This search looks for a phonon-limited resistivity at 300 K of 52.7 μΩ cm, within 2.0 μΩ cm, among 14 crystals that contain aluminium. Each candidate is calculated in turn with PBEsol in the unnamed code.

Earlier calculations give the Drude plasma energy of each candidate, as listed below.

| candidate | structure | Drude plasma energy (eV) |
|---|---|---|
| Al3Cu | P4/mmm | 9.4 |
| TiTaAl2 | I4/mmm | 5.0 |
| AlGaRu2 | Heusler | 7.1 |
| TaAl2Cu | P4/mmm | 5.0 |
| TiAlNiRu | P4mm | 3.6 |
| NbAl | I4_1/amd | 4.2 |
| TiAl2Co | P4/mmm | 4.4 |
| AlCu2Mo3 | P4/mmm | 5.1 |
| MgAlSi | P4/nmm | 7.0 |
| Ti2Al | P6_3/mmc | 3.3 |
| Ti2AlCu | P4mm | 3.5 |
| AlRu5 | P-62m | 4.3 |
| Ti2AlC | R-3m | 3.6 |
| AlCu2Ag | P4mm | 8.2 |

Among crystals that contain aluminium, those with a higher Drude plasma energy mostly have a lower phonon-limited resistivity at 300 K, according to earlier results. The search uses this trend.

The first candidate is Ti2AlC. Its phonon-limited resistivity at 300 K comes out as 15.5 μΩ cm.

Since the value is below the target, we try Ti2Al, with a lower Drude plasma energy of 3.3 eV. This gives 54.1 μΩ cm.

The target, 52.7 μΩ cm, is thus met by this crystal. In total the search took two runs.